# Finding the biaxial strain in the (110) plane at which TiPtGe (half-Heusler) reaches the wanted in-plane stress

My goal was an in-plane stress of −9.50 GPa for TiPtGe (half-Heusler), within 0.80 GPa, by adjusting the biaxial strain in the (110) plane. I did the calculations in SIESTA at the PBEsol level. I can't choose the setting freely. The runs can be done at -3, -1.5, +1.5 and +3 % and at no other values.

At −1.5 %, the first result was −4.29 GPa. The last result was too high, and since more stretching needs more tensile stress, −3 % was the sensible next setting. That run gave −9.55 GPa. This is close enough to −9.50 GPa, and the search ended with that run. Exactly −9.50 GPa should be reached near −2.99 %, interpolating between the results.